**Which of the crystals that contain niobium has the longitudinal speed of sound we need**

Among 15 crystals that contain niobium, the aim was to find one whose longitudinal speed of sound is 6.73 km/s, give or take 0.10 km/s. Each candidate was calculated in turn with PBEsol, using VASP. The table below gives the mean nearest-neighbour distance for each candidate, taken from earlier calculations.

```
candidate	structure	mean nearest-neighbour distance (Å)
NbVFe2Sb2	P-4m2	2.5112
TaNbW2	Cmm2	2.7315
NbO	Pm-3m	2.0945
ZrNbC	R3m	2.2045
ZrNbSi2	R-3m	2.5852
TiNb3CN3	R3m	2.1516
Ta2NbVC2	P3m1	2.1314
Nb3CN2	I4/mmm	2.1757
CsNbO3	cubic perovskite	2.2194
NbSiC2	P3m1	1.9618
HfNbB2	R-3m	2.3180
Nb2Al3Pt	P6_3/mmc	2.6111
TaNbP2	Pc	2.5125
TiNbCo6	P-6m2	2.4375
HfNb2CN2	P-3m1	2.2003
```

I chose candidates with one trend in mind: in earlier results for crystals that contain niobium, those with a larger mean nearest-neighbour distance tend to have a lower longitudinal speed of sound.

The first candidate was ZrNbSi2, with a longitudinal speed of sound of 6.20 km/s.

That is too low, so the next candidate had a smaller mean nearest-neighbour distance: TiNbCo6, at 2.4375 Å. It gave 6.71 km/s.

So this is the crystal in question, and the search ended after two runs.